Aim of this experiment: find, among 10 crystals of space group P2_1/m, one with a band gap of 4.950 eV (tolerance 0.100 eV). Method: r2SCAN in VASP, one candidate after the other. We begin from values obtained in earlier calculations. The mean nearest-neighbour distance of each candidate is shown below.

| candidate | mean nearest-neighbour distance (Å) |
|---|---|
| Nb2CrMoN2 | 2.1200 |
| HfTiS4 | 2.4835 |
| MgZnCdO3 | 2.1356 |
| HfNbSiGe | 2.5679 |
| PbTeO3 | 2.0012 |
| CoNiSi2 | 2.2565 |
| Hf2N2O | 2.0567 |
| Sc3InN4 | 2.2454 |
| TaNb2N3 | 2.1874 |
| Na2ScPCO7 | 1.6139 |

The choice is guided by earlier results for crystals of space group P2_1/m. In those, crystals with a larger mean nearest-neighbour distance mostly show a smaller band gap.

The first candidate is HfNbSiGe. Its band gap comes out as 0.000 eV. The result is below the target. We therefore choose a candidate with a smaller mean nearest-neighbour distance, namely PbTeO3 (2.0012 Å), and obtain 2.803 eV. The value falls short of the target. A candidate with a smaller mean nearest-neighbour distance is Na2ScPCO7 (1.6139 Å), and its result is 5.019 eV. Hence this crystal is the one we set out to find, and the search ends.